### Finding the right change in volume per atom among copper-doped crystals that contain gold

Which of 11 copper-doped crystals that contain gold has a change in volume per atom of -0.994 %, within 0.040 %? We calculate the change in volume per atom for one candidate at a time with PET-MAD-S 1.6 in UPET 0.3.1.

Each candidate's distance to the site's neighbours has been calculated before, and the values are gathered here.

```
candidate	crystal structure	defect	mean distance to neighbours (Å)
Zr3Au	Pm-3n	Cu-doped, cell of 32 atoms	3.06
CsAu	CsCl type	Cu-doped, cell of 32 atoms	3.71
In3Au4Sn3	P3m1	Cu-doped, cell of 30 atoms	2.77
AlGaAu	R-3m	Cu-doped, cell of 24 atoms	2.53
AuPd	P4/nmm	Cu-doped, cell of 32 atoms	2.78
ThAl2Au2	P4/nmm	Cu-doped, cell of 30 atoms	2.48
AgAu7	Fm-3m	Cu-doped, cell of 32 atoms	2.87
Ag3Au	I4/mmm	Cu-doped, cell of 32 atoms	2.86
LaAu	Cmcm	Cu-doped, −0.5% biaxial strain in the (001) plane, cell of 24 atoms	3.10
TiAu	P4/nmm	Cu-doped, cell of 32 atoms	2.95
Mg4Ag3Au	Im-3m	Cu-doped, cell of 32 atoms	2.78
```

For copper-doped crystals that contain gold, a larger distance to the site's neighbours has mostly gone along with a larger change in volume per atom in earlier results. That trend guides which candidate to try.

Starting with Cu-doped TiAu, the calculation gives -0.891 %. The last result is too high, which points to a crystal with a smaller distance to the site's neighbours. For Cu-doped AgAu7, with 2.87 Å, we get -1.006 %. It therefore matches the target of -0.994 %, and the search is complete.